In this example, the question is at which biaxial strain in the (0001) plane the mean nearest-neighbour distance of ZrHf2Se5S (P3m1) reaches 2.6335 Å, within 0.0010 Å. To answer it, we run calculations with MACE-MPA-0+D3(BJ) in MACE 0.3.16. For this question, the allowed settings are -1.6, -0.8, 0, +0.8 and +1.6 %. A run at any other setting is not possible.

Our first try is at -0.8 %, and it gives 2.6390 Å. So far the value is too high. Since stretching a crystal usually moves its atoms apart, the next setting should lie on the side this points to, so we try -1.6 %. It gives 2.6333 Å.

This meets the target of 2.6335 Å: at -1.6 %, the result is 2.6333 Å, found after two runs in total. If we interpolate between the runs, the setting for exactly 2.6335 Å comes out at about -1.572 %.